## Finding the pressure that gives PbTiO3 (cubic perovskite) a wanted density

Calculations with PBEsol in VASP are used to determine the pressure at which the density of PbTiO3 (cubic perovskite) comes to 8.858 g/cm³, within a tolerance of 0.030 g/cm³. A run is possible at each of 0, 4, 8, 12 and 16 GPa, and these are the only settings we can use.

The first run, at 0 GPa, gives 8.389 g/cm³.

The result up to this point is too low. It is known that pressure raises the density, so the setting has to be shifted accordingly, and with 8 GPa the calculation gives 8.714 g/cm³.

A straight line through the last two runs reaches the target at about 11.5 GPa. The nearest available setting is 12 GPa, and there the result is 8.862 g/cm³.

With this result inside the tolerance, the search stops, having taken three runs in total.